This entry searches 11 crystals of space group Pm for a minimum direct gap of 4.81 eV within 0.02 eV. Each candidate is calculated in turn with G0W0@PBEsol in VASP. The geometries were relaxed with rev-vdW-DF2 prior to these calculations.

Known values of mean atomic mass for all candidates:

| candidate | mean atomic mass (u) |
|---|---|
| Sn4TeSeS2 | 93.2 |
| Ge4TeSe2S | 76.0 |
| SnPbSeS | 109.2 |
| GeSnSeS | 75.6 |
| Ge2Sn2Se3S | 81.5 |
| Ge3SnSe4 | 81.6 |
| Ge3SnS4 | 58.1 |
| AlB3N4 | 14.4 |
| Ge4Se3S | 69.9 |
| Ge4TeSeS2 | 70.2 |
| W2Mo2Te7S | 123.7 |

Earlier results for crystals of space group Pm show that those with a higher mean atomic mass mostly have a smaller minimum direct gap. This trend guides the choice of candidates, and it applies only to crystals of space group Pm.

The search begins with Ge4TeSeS2, whose minimum direct gap comes out at 0.98 eV. This is too low, so a crystal with a lower mean atomic mass is next: AlB3N4, with 14.4 u. It gives 4.81 eV. This matches the target of 4.81 eV within the tolerance, so the crystal is the one looked for.